The goal was to identify which of 13 crystals of space group Imm2 that contain sulfur has a density of 6.86 g/cm³ to within 0.10 g/cm³. For this purpose, the density was calculated with PET-OMat-S in UPET, one candidate after another.

Each candidate's mean atomic mass was known beforehand and is given in the table below.

```
candidate   mean atomic mass (u)
SnPb2SeS2                 112.70
PtReTe2S2                 116.77
MgCd2SeS2                  65.37
Sc2GeTe2S2                 68.84
BeHg2S3                    84.40
Cd3TeSeS                   95.98
InAsTeS2                   76.29
Hg5TeSe3S                 139.95
Nb2GeS                     72.63
Hg4PbS5                   116.99
MnZnCdS3                   54.82
Ga2Se2S                    65.89
Sn3TeSeS                   99.13
```

Earlier results for crystals of space group Imm2 that contain sulfur show that those with a higher mean atomic mass mostly also have a higher density, and this trend guided the choice among the candidates. The initial calculation, for Sn3TeSeS, gives 5.72 g/cm³. This is below the target, so we turned to a crystal with a higher mean atomic mass, namely PtReTe2S2 (116.77 u), which gives 7.95 g/cm³. A straight line through the last two results puts the target at a mean atomic mass of about 108.15 u. Of those left, SnPb2SeS2 comes nearest (112.70 u), and it gives 6.82 g/cm³. With agreement within the tolerance, this crystal is the one sought, found after three runs.